We want to know at which pressure the electronic permittivity of WSeS (P-6m2) comes to 13.17, give or take 0.05. The calculations were done with PBE+D3(BJ) in the unnamed plane-wave code. Keep in mind that we can run it at 0, 1.5, 3 and 4.5 GPa, and at no other setting.

The first run was at 0 GPa, with a result of 12.43.

Next comes 3 GPa, with a result of 13.18. The reason for this choice is that the first run, at an end of the available settings, gave a value that was too low, which leaves only one side open.

This result is close enough to 13.17, so no further runs are needed. The search took two runs in total.

Interpolating between the runs, exactly 13.17 would be reached at about 2.96 GPa.